In this example, the question is at which biaxial strain in the (001) plane the volume per atom of RbAlCuN2 (P-4m2) reaches 17.180 Å³, within 0.020 Å³. To answer it, we run calculations with MACE-MPA-0 in MACE. Keep in mind that runs can only be done at the following settings: -1, -0.5, 0, +0.5 and +1 %.

At 0 %, the first run comes out at 16.938 Å³.

So far the value is too low. Since stretching a crystal usually gives it more volume, the next setting should lie on the side this points to, so we try +0.5 %. It gives 17.052 Å³.

Using a straight line through the two latest results, the estimate is about +1.06 %. The closest setting we can use is +1 %, and it yields 17.175 Å³.

Since this lies within the tolerance, no further runs are needed.